**GaAlN2 (P3m1): setting the lattice parameter c by share of N replaced by As**

Using VASP with PBEsol, we look for the share of N replaced by As at which the lattice parameter c of GaAlN2 (P3m1) comes to 6.58 Å, to within 0.07 Å. Runs are possible only at 0, 33.3, 50, 83.3 and 100 %.

The search begins at 83.3 %, with a result of 6.30 Å. One point cannot show which way raises the value, so a second run is made at 100 %: 6.59 Å. This falls within the tolerance, so the search for 6.58 Å ends with two runs. By interpolation, the setting for exactly 6.58 Å is roughly 99.4 %.